Question: at which biaxial strain in the (0001) plane does the density of WMoN2 (P-3m1) reach 12.832 g/cm³, within 0.010 g/cm³? Calculations with PBE in VASP are used to find out. The available settings are -1.5, -1, -0.5 and 0 %, and no others can be run.

Beginning with 0 %, the value comes out at 12.568 g/cm³. Stretching a crystal usually lowers its density. With the value too low, that points to -0.5 % as the next setting. Result: 12.655 g/cm³. Straight-line estimate: -1.52 %. The run at -1.5 %, nearest to it, yields 12.833 g/cm³. This meets the target of 12.832 g/cm³. Search ends.